At which biaxial strain in the (010) plane does the strain normal to the plane of GaIn2Sb3 (Cc) come to 0.4 %, within 0.1 %? We answer this with PBE calculations in VASP 6.6.1. Runs are available at -1, -0.5, +0.5 and +1 % and at no other setting.

Our first run uses +0.5 % and returns -0.4 %. With the value too low, the study turns to the side that the physics favours, because a crystal that is stretched in a plane usually gets thinner across it. It runs -0.5 % and obtains 0.4 %. The value is close enough to the target, so the search concludes after two runs.